A formation energy of -0.6250 eV/atom, within 0.0200 eV/atom, is sought among 11 crystals of space group Cm that contain sulfur. Candidates are calculated one after another with PBE+D3(BJ) in SIESTA 5.4.2.

Earlier calculations give the mean nearest-neighbour distance of each candidate. The table below lists them.

\begin{tabular}{lr}
\hline
candidate & mean nearest-neighbour distance (Å) \\
\hline
AlGa2In3Se4S2 & 2.515 \\
GaIn2Se2S & 2.548 \\
Mg2Zn2Cd2SO5 & 2.055 \\
Ga4Se3S & 2.436 \\
Al2GaIn3Se4S2 & 2.510 \\
Mg2Zn2Cd2S5O & 2.303 \\
Ga3In3Se4S2 & 2.525 \\
Al3Ga2InSe4S2 & 2.432 \\
Cd6Te3Se2S & 2.673 \\
SnSeS & 2.656 \\
Al3In3Se4S2 & 2.508 \\
\hline
\end{tabular}

Earlier results for crystals of space group Cm that contain sulfur suggest a rule. A larger mean nearest-neighbour distance mostly comes with a higher formation energy. Candidates were chosen with this in mind.

The first calculation, for Al3In3Se4S2, gives -0.6524 eV/atom. The result is too low. The next crystal, Ga3In3Se4S2, has a larger mean nearest-neighbour distance of 2.525 Å. It yields -0.5816 eV/atom. The result is above the target. So the next candidate has a smaller mean nearest-neighbour distance: Al2GaIn3Se4S2, at 2.510 Å. It gives -0.6294 eV/atom. This is the crystal that was looked for. No further crystals were checked.